This page records a search for the pressure that gives WO3 (P6/mmm) a lattice parameter c of 3.74 Å, within 0.01 Å. All runs were made with PBE in VASP 6.6.1. Runs can be performed at the following settings only: 0, 5, 10 and 20 GPa.

At 0 GPa, a value of 3.83 Å is found in the first run. It is known that pressure usually shortens the lattice parameters. With the current value too high, the search was therefore moved to 10 GPa, which gave 3.78 Å. About 18.0 GPa is obtained as a linear estimate from the last two runs. 20 GPa is the nearest setting available, and 3.74 Å is found there. Since the tolerance is satisfied, the search stops at this point, after three runs.

A complete list of the runs described above is given in the following table, in order of execution.

```
pressure (GPa)  c (Å)
0                3.83
10               3.78
20               3.74
```